This section determines the pressure at which the volume per atom of Ge (diamond) reaches 20.684 Å³, within 0.090 Å³. The answer is obtained from Tersoff calculations in LAMMPS. The available runs are restricted to the settings 0, 2, 4 and 8 GPa.

The initial run is made at 0 GPa and gives 22.627 Å³.

It is known that pressure lowers the volume per atom. With the present value too high, the appropriate next setting is 2 GPa, and it gives 22.068 Å³.

Drawing a straight line through the two most recent results gives about 7.0 GPa for the target. The run at 8 GPa, the nearest available setting, gives 20.734 Å³.

With this result the target of 20.684 Å³ is met within the tolerance, and the search ends.

The following table summarises every run in the order in which it was carried out.

```
pressure (GPa)	volume per atom (Å³)
0	22.627
2	22.068
8	20.734
```